Adjustment of biaxial strain in the (0001) plane to reach the required density of Cu4Pt (R-3m)

Calculations with PBEsol in VASP were run to find the biaxial strain in the (0001) plane that brought the density of Cu4Pt (R-3m) to 11.867 g/cm³ within 0.010 g/cm³. The available runs covered 0, +0.5, +1 and +1.5 %, and nothing in between or beyond.

The first run, at 0 %, gave 12.082 g/cm³.

The last result was too high. The next setting, +1 %, was chosen on the side indicated by the fact that stretching a crystal usually lowers its density. It gave 11.940 g/cm³.

A linear estimate from the last two results put the target at about +1.51 %. The run was made at +1.5 %, the closest setting, and gave 11.873 g/cm³.

The result met the target of 11.867 g/cm³ within the tolerance, so no further runs were made.